## A target density among crystals of two elements

We're looking through 12 crystals of two elements for a density of 6.1 g/cm³, with a tolerance of 0.5 g/cm³. The density of each candidate is calculated with PBE in Quantum ESPRESSO as we go. What we have to start with is the mean atomic mass of each one:

| candidate | mean atomic mass (u) |
|---|---|
| TiCu (CsCl type) | 55.71 |
| V2O3 (R-3m) | 29.98 |
| WPb2 (P6_222) | 199.41 |
| ZrRh (CsCl type) | 97.07 |
| HfSe2 (fluorite) | 112.14 |
| AlP (zinc blende) | 28.98 |
| Pt7Si4 (P-6m2) | 134.35 |
| Ag5Pd3 (I4/mmm) | 107.33 |
| CaIn (CsCl type) | 77.45 |
| Al2O3 (Pna2_1) | 20.39 |
| V2O3 (R-3c) | 29.98 |
| LiCd3 (Cu3Au type) | 86.04 |

So for crystals of two elements, earlier results say the mean atomic mass and the density mostly rise together. A higher mean atomic mass tends to mean a higher density, and we pick on that basis.

The search opens with Al2O3, with a density of 3.6 g/cm³. Below the target. Next is TiCu, whose mean atomic mass is higher at 55.71 u, giving 6.4 g/cm³. So this is the crystal we were looking for.